We look for the strain along [001] under uniaxial stress at which Zr2HfTiO8 (P-42m) has a band gap of 3.36 eV. A difference of 0.01 eV is allowed. The runs use LDA in SIESTA 5.4.2. Only a fixed set of settings can be used. These are -3, -2, -1 and 0 %.

We begin with 0 % and obtain 3.38 eV. The first run already sat at an end of the range and came out too high. So the search can only move in one direction. We try −2 % next. It gives 3.33 eV. A straight line through the last two runs reaches the target at about −0.8 %. The nearest available setting is −1 %. It gives 3.35 eV. The value matches 3.36 eV within the tolerance, and no further run is needed.